This section seeks, among 11 crystals of space group Cm, one whose minimum optical phonon frequency is 103.3 cm⁻¹ within 3.0 cm⁻¹. Each candidate is calculated in turn with PBE in the unnamed plane-wave code.

For each candidate, the bulk modulus is already known from earlier calculations and is given in the following table.

| candidate | bulk modulus (GPa) |
|---|---|
| Mg2ZnCdO4 | 109.7 |
| ScAlIn2N4 | 139.9 |
| In4As2PN | 60.6 |
| Zn3PbTe2SeS | 36.0 |
| TaNb3As2P2 | 176.9 |
| TaNb2P3 | 193.9 |
| Al2AsP | 74.7 |
| AlGa5N6 | 176.1 |
| Sc2AlInN4 | 192.7 |
| AlWMo2N4 | 126.5 |
| Ga4SbAs2P | 58.4 |

For crystals of space group Cm, earlier results indicate that a higher bulk modulus usually comes with a higher minimum optical phonon frequency. The search uses this as a guide.

1. Starting with Ga4SbAs2P, the calculation gives 51.0 cm⁻¹.
2. Next comes ScAlIn2N4, chosen for its higher bulk modulus of 139.9 GPa because the last result was too low, and it yields 103.5 cm⁻¹.

The tolerance is satisfied, which identifies this crystal as the one the search was looking for.